Finding the biaxial strain in the (0001) plane at which Si4SnC5 (P3m1) reaches a target maximum zone-centre phonon frequency without LO shift

For Si4SnC5 (P3m1), we look for the biaxial strain in the (0001) plane that gives a maximum zone-centre phonon frequency without LO shift of 940 cm⁻¹ within 2 cm⁻¹. Each run is a calculation with PBE in VASP 6.6.1. The setup permits calculations at -3.6, -2.4, -1.2 and 0 %, and no other values can be chosen.

At 0 %, the calculation yields 902 cm⁻¹. An extreme setting was tried first. Its result falls short of the target, which leaves settings on one side only. Next: −1.2 %, with 914 cm⁻¹. A straight line through the last two runs reaches the target at about −3.8 %. The nearest available setting is −3.6 %, which gives 941 cm⁻¹. The result falls within the tolerance, and the search stops after three runs.